The goal is an in-plane Young's modulus of 25 N/m, with a tolerance of 3 N/m. We go through 11 single layers one at a time and calculate the in-plane Young's modulus with vdW-DF-cx in SIESTA.

Earlier calculations give the mean nearest-neighbour distance of each candidate, as listed below.

| candidate | mean nearest-neighbour distance (Å) |
|---|---|
| ScSbTe2Se | 2.8636 |
| As | 2.5178 |
| P | 2.2520 |
| ReTeS | 2.5237 |
| PbI2 | 3.2421 |
| Bi | 3.0065 |
| Sb | 2.8619 |
| CdI2 | 2.9966 |
| CaI2 | 3.1252 |
| SnI2 | 3.1961 |
| MoTeS | 2.5353 |

Among single layers, a larger mean nearest-neighbour distance mostly goes with a lower in-plane Young's modulus, according to earlier results. The search uses this to choose among the candidates.

First, we calculate ScSbTe2Se and obtain 66 N/m.

The result lies above the target. We move to a larger mean nearest-neighbour distance and take PbI2 (3.2421 Å), which yields 14 N/m.

From a straight line through the two latest points, the target lies at a mean nearest-neighbour distance of about 3.1620 Å. Among the rest, SnI2 with 3.1961 Å is closest. It returns 16 N/m.

This is too low, so the next candidate has a smaller mean nearest-neighbour distance: CaI2, at 3.1252 Å. It gives 20 N/m.

A straight line through the last two results puts the target at a mean nearest-neighbour distance of about 3.0366 Å. Of the remaining candidates, Bi comes nearest (3.0065 Å) and gives 23 N/m.

That identifies the crystal in question, which ends the search after five runs.